## Biaxial strain in the (100) plane needed to reach a target in-plane stress in Cs2Pb2Br3Cl3 (Cm)

Using LDA in VASP 6.6.1, we determine at which biaxial strain in the (100) plane the in-plane stress of Cs2Pb2Br3Cl3 (Cm) comes to 0.5 GPa, within 0.1 GPa. Keep in mind that runs exist only for -1.6, -0.8, +0.8 and +1.6 %, so the answer must be one of these settings.

At +0.8 %, the starting point, the result is 0.2 GPa.

The value so far is too low. Since more stretching needs more tensile stress, the next setting to try is +1.6 %, which gives 0.5 GPa.

That result is close enough to the target of 0.5 GPa, and no further runs are needed.